This search looks for the biaxial strain in its plane that brings the mean nearest-neighbour distance of WMoTeS3 (single layer) to 2.462 Å, to within 0.001 Å, using r2SCAN in VASP. Runs are available at 0, +0.8, +1.6 and +3.2 % and at no other settings.

The search begins at 0 %, where the result is 2.456 Å. So far the result is too low. Physics offers a guide here: stretching a crystal usually moves its atoms apart. Following that hint, the next run uses +1.6 % and yields 2.467 Å.

A straight line through the last two runs reaches the target at about +0.87 %. The nearest available setting is +0.8 %, which gives 2.462 Å. That falls inside the tolerance, which brings the search to a close.